Exercise: at which strain along [010] under uniaxial stress does the uniaxial stress of PtGe (Pnma) reach 1.026 GPa, within 0.200 GPa? We answer this with calculations using PBEsol in SIESTA. The runs can be done at -2, -1, +1 and +2 %. No other settings are possible.

First, a run at +2 %. This gives 1.964 GPa. We have a value that is too high. It is known that more stretching needs more tensile stress. This points to +1 % as the next setting. That run gives 1.008 GPa. This value is close enough to the target of 1.026 GPa. The search stops here. If we interpolate between the runs, the value 1.026 GPa lies at about +1.02 %.